**Picking a crystal from crystals of four elements to match a set minimum direct gap**

I want to find, among 14 crystals of four elements, one with a minimum direct gap of 1.440 eV within 0.060 eV. Each candidate is calculated separately with PBEsol in VASP.

For each candidate I already know the formation energy from earlier calculations:

| candidate | formation energy (eV/atom) |
|---|---|
| ZnCdHgTe3 (Cm) | -0.300 |
| Ga2CuAuS4 (I-4) | -0.492 |
| NaTi2BiO6 (Fm-3m) | -2.451 |
| ScGa2In3N6 (C2/m) | -0.286 |
| Ca2Ga2HgO6 (R-3m) | -1.698 |
| LiCuB2C2 (P-3m1) | -0.058 |
| AlGa4AsP4 (Imm2) | -0.407 |
| KTa2AgO6 (R32) | -2.393 |
| TaNbAs2O8 (Pm) | -2.019 |
| Rb2LiInCl6 (P4/mmm) | -1.617 |
| LiLu4ScS8 (F-43m) | -1.964 |
| Mg2SiSnP4 (I-4) | -0.350 |
| AlCuBrN (I2_12_12_1) | -0.585 |
| Zn5CdTe5Se (P3m1) | -0.406 |

Among crystals of four elements, a higher formation energy has mostly gone with a smaller minimum direct gap in earlier results, and this guides my choice. First I calculate AlGa4AsP4: 1.363 eV. Too low. I move to a lower formation energy and choose Ga2CuAuS4 (-0.492 eV/atom), which gives 0.405 eV. The value for Ga2CuAuS4 moved the wrong way. The formation energy is clearly not the only thing that counts, and I continue. To bring the value up I need a lower formation energy, so I calculate LiLu4ScS8 (-1.964 eV/atom) and find 1.955 eV. The straight line through the last two results crosses the target at a formation energy of about -1.475 eV/atom. I therefore calculate Rb2LiInCl6 (-1.617 eV/atom), which gives 1.435 eV. This crystal is the answer, and I need no further candidates.